The task is to find which of 16 point defects in crystals that contain silicon has a substitution energy of 4.18 eV, to within 0.20 eV. Calculations with LDA in VASP 6.6.1 give the substitution energy of one candidate at a time. For each candidate, earlier calculations already provide the change in volume per atom. The following table summarises these values.

\begin{tabular}{lrrr}
\hline
candidate & crystal structure & defect & change in volume (\%) \\
\hline
Zr3Si5C8 & P-4 & P-doped, cell of 32 atoms & -0.7 \\
CoSi2 & fluorite & Ni-doped, cell of 24 atoms & 0.2 \\
Si5Sn3 & R3m & Sb-doped, +1.6\% biaxial strain in the (0001) plane, cell of 32 atoms & 0.3 \\
CoNiSi4 & P4/nmm & As-doped, cell of 48 atoms & 0.7 \\
PdPtSi2 & Pmn2\_1 & Zn-doped, cell of 32 atoms & -0.2 \\
SiC & wurtzite & Ge-doped, cell of 36 atoms & 4.4 \\
MgAl2InSi2 & Pmn2\_1 & Sn-doped, cell of 24 atoms & 3.1 \\
SiGe4Sn3 & P-43m & Al-doped, cell of 32 atoms & -1.2 \\
SiGe5 & C2/m & Ga-doped, cell of 24 atoms & -0.1 \\
ZnSiN2 & P3m1 & In-doped, cell of 36 atoms & 2.1 \\
BaAlSi & P-6m2 & La-doped, cell of 24 atoms & -2.9 \\
Mg2PtSi & P6\_3/mmc & Cu-doped, cell of 32 atoms & -0.3 \\
Si3N4 & P6\_3/m & Al-doped, cell of 28 atoms & 1.6 \\
Na2SiO3 & Cmc2\_1 & P-doped, cell of 36 atoms & 5.5 \\
InPt5Si & P4/mmm & Sb-doped, cell of 28 atoms & 2.6 \\
Si7Ge & R3m & P-doped, cell of 32 atoms & -1.1 \\
\hline
\end{tabular}

The search draws on a trend among point defects in crystals that contain silicon: in earlier results, those with a larger change in volume per atom mostly show a higher substitution energy.

1. The search starts with In-doped ZnSiN2, whose substitution energy comes out at 2.13 eV.
2. Too low, so we pick a crystal with a larger change in volume per atom. The choice is Ge-doped SiC, at 4.4 %, which gives 4.04 eV.

This meets the target of 4.18 eV, so this crystal is the one sought.